Which of 15 crystals that contain selenium has a band gap of 2.718 eV, within 0.100 eV? We answer this by calculating the band gap with PW91 in VASP, one candidate after the other.

To guide the choice, here is the mean atomic mass of every candidate, known before the search.

```
candidate,mean atomic mass (u)
InAgSe2 (I-42d),95
Mg3SeS2 (P3m1),36
GaAgSeS (I2_12_12_1),72
Li2TaNbSe6 (R3),76
ZnCdSeS (R3m),72
Zn6Te2Se3S (P3m1),76
KIn2AgSe4 (I-4),87
CdHgSeS (R3m),106
Li2Se (antifluorite),31
Cd4Te2SeS (P2/m),102
MgZnSe2 (R-3m),62
ZrSiSe4 (Cmmm),73
Pb4Te2SeS (P2/m),149
HgCdSe2 (P-4m2),118
OsSe2 (rutile),116
```

In earlier results for crystals that contain selenium, the band gap has mostly been smaller where the mean atomic mass is higher, so the mean atomic mass serves as a guide for picking candidates.

The search begins with Pb4Te2SeS, whose band gap is 0.578 eV.

Since the value is too low, we pick Li2TaNbSe6, whose mean atomic mass is lower at 76 u. The calculation gives 0.392 eV.

Here the rule of thumb fails: the result for Li2TaNbSe6 lies further from the target. The mean atomic mass is only part of the picture, and the search continues. Since the value is too low, we pick Li2Se, whose mean atomic mass is lower at 31 u. The calculation gives 2.990 eV.

Drawing a straight line through the last two results, we expect the target near a mean atomic mass of 36 u. The closest remaining candidate is Mg3SeS2 at 36 u, which gives 2.662 eV.

This is the crystal the search was looking for.